# Search among crystals of three elements for a given band gap

The task is to find which of 13 crystals of three elements has a band gap of 4.078 eV, within 0.200 eV. The band gap is calculated for one candidate at a time with LDA in GPAW 26.7.0. Prior to these calculations, all structures had been relaxed using r2SCAN.

The mean atomic mass of each candidate, known beforehand, is given in the table below.

```
candidate,mean atomic mass (u)
Hg2SeS (Pmmn),128.05
NaHF2 (R-3m),15.50
GeSnO4 (P321),42.56
AlNiAg3 (Cm),81.86
MgPb3S4 (Pm-3m),96.77
Ga4GeO8 (C2/m),36.89
InBSb2 (P3m1),92.29
In2CdSe4 (P-42m),93.99
Sn2SO3 (R-3m),52.91
Hf3Ga2Cu4 (P-62m),103.23
MgSiAs2 (I-42d),50.56
MoSbP (Cmc2_1),82.89
YAlO3 (P6_3/mmc),32.78
```

Earlier results for crystals of three elements show that those with a higher mean atomic mass mostly have a smaller band gap. This trend guides the choice of candidates here.

For Hg2SeS, the first candidate, the calculation gave 0.000 eV. As the value is too low, the search moved to a lower mean atomic mass, choosing Sn2SO3 (52.91 u). The calculation gave 1.744 eV. Too low. Following the rule of thumb, NaHF2 was chosen next for its lower mean atomic mass of 15.50 u, and it gave 6.737 eV. A linear estimate from the last two results placed the target at a mean atomic mass of about 35.42 u. The nearest candidate left was Ga4GeO8 (36.89 u), which gave 2.228 eV. The straight line through the two latest results met the target at a mean atomic mass of about 28.11 u, and YAlO3, at 32.78 u, was the nearest candidate left. It gave 3.569 eV. The search ends here without a match. On the results so far and the rule that guided the search, the wanted crystal should have a mean atomic mass between 15.50 u and 32.78 u, yet none of the untried candidates falls in that range. The closest result was that of YAlO3, at 3.569 eV.